## Matching a wanted band gap within crystals of space group P2

The task is to pick out, from 8 crystals of space group P2, one with a band gap of 1.520 eV within 0.100 eV. The candidates are calculated singly with PBEsol in GPAW. Each candidate's mean atomic mass is known in advance, and the list is below.

```
candidate     mean atomic mass (u)
Si2GeSnO8                     31.3
NiAuSn6Bi2                   138.6
ZrMoSi4                       49.9
MgZn2CdSe2S2                  61.2
GeSn7Sb4                     115.9
AlCuMo2Se8                    76.2
HfSiGeSnO8                    43.8
Si2GeSnSe8                    73.3
```

In earlier results for crystals of space group P2, those with a higher mean atomic mass have tended to show a smaller band gap, and we use that to choose the next candidate.

The first candidate is GeSn7Sb4, and it gives 0.000 eV.

The result is below the target, so the next pick has a lower mean atomic mass. That is Si2GeSnSe8, with 73.3 u, and it gives 1.180 eV.

A straight line through the last two results puts the target at a mean atomic mass of about 61.0 u. Of the candidates left, MgZn2CdSe2S2 comes closest, with 61.2 u, and it gives 1.499 eV.

This is the one we were looking for, found after three runs.